The target was an electron affinity of 3.5 eV, within 0.1 eV. The candidates were 10 films with (11-20) faces that contain germanium. I calculated one at a time, with LDA in VASP 6.6.1. I didn't relax the structures with the method used here. They had been relaxed with PBE beforehand. Here is the band gap of each candidate from earlier calculations.

| candidate | crystal structure | film | band gap (eV) |
|---|---|---|---|
| Si2Ge(11-20) | P3m1 | 5.9 Å, H-capped | 1.43 |
| Ge3Sn(11-20) | R3m | 8.5 Å, H-capped | 0.55 |
| GePb3C2(11-20) | P3m1 | 4.0 Å | 0.48 |
| GeSn3(11-20) | P3m1 | 9.1 Å, H-capped | 0.56 |
| Si2GeSn(11-20) | P3m1 | 6.2 Å, H-capped | 1.87 |
| GeTe(11-20) | R3m | 16.9 Å | 0.63 |
| Ge2Sn(11-20) | P-3m1 | 8.6 Å, H-capped | 0.50 |
| SiGe(11-20) | P-3m1 | 11.9 Å, H-capped | 0.82 |
| SiGe2Sn(11-20) | R3m | 8.4 Å, H-capped | 0.84 |
| Ge(11-20) | R-3 | 7.5 Å, H-capped | 0.91 |

For films with (11-20) faces that contain germanium, earlier results show a clear trend. A larger band gap usually means a smaller electron affinity. So I picked candidates with that in mind.

1. I started with Si2GeSn(11-20), which gave 3.3 eV.
2. The value was too low, so the next candidate needed a smaller band gap. Si2Ge(11-20) has 1.43 eV. Its result was 3.5 eV.

This one fits, so I stopped here.